Here 14 crystals that contain palladium are screened for a bulk modulus of 118 GPa, with a tolerance of 6 GPa, by calculating one candidate after the other with MACE-MPA-0 in MACE 0.3.16.

The candidates and their volumes per atom, as obtained in earlier calculations, are as follows:

| candidate | volume per atom (Å³) |
|---|---|
| PdMo3 (Cu3Au type) | 15.6 |
| Co6Pd (C2/m) | 11.7 |
| MnFe4Pd5 (P2/m) | 14.2 |
| ScCoPd (Imma) | 15.7 |
| Co3Pd (P-6m2) | 12.2 |
| CoPdSi2 (Pmn2_1) | 13.2 |
| InAuPdSn (P3m1) | 22.0 |
| Ni6PdPtSi8 (Pm) | 12.8 |
| Pd5Si3Ge2 (C2/m) | 16.1 |
| ZnCo3Ni3Pd (P4mm) | 11.9 |
| Co3PdSi4 (R3) | 11.5 |
| V3Cd8Pd (P4/mmm) | 19.2 |
| Fe12PdPt3 (I4/mmm) | 13.1 |
| Co2PdPt (Pmmm) | 13.5 |

In earlier results for crystals that contain palladium, those with a larger volume per atom have mostly had a lower bulk modulus, and this guides the choice here.

1. The first candidate is PdMo3, and its bulk modulus comes out at 237 GPa.
2. As the result lies above the target, the search continues with InAuPdSn, where the volume per atom is larger at 22.0 Å³, and obtains 78 GPa.
3. The last two results, joined by a straight line, suggest a volume per atom of about 20.4 Å³. That makes V3Cd8Pd the next choice, with 19.2 Å³, and it returns 70 GPa.
4. The result for V3Cd8Pd moved away from the target, against the rule of thumb, so the volume per atom is evidently not all that matters. The search continues regardless. As the result lies below the target, the search continues with Pd5Si3Ge2, where the volume per atom is smaller at 16.1 Å³, and obtains 78 GPa.
5. Being too low, this calls for a candidate with a volume per atom that is smaller. ScCoPd, at 15.7 Å³, gives 115 GPa.

ScCoPd meets the target with 115 GPa, after five runs.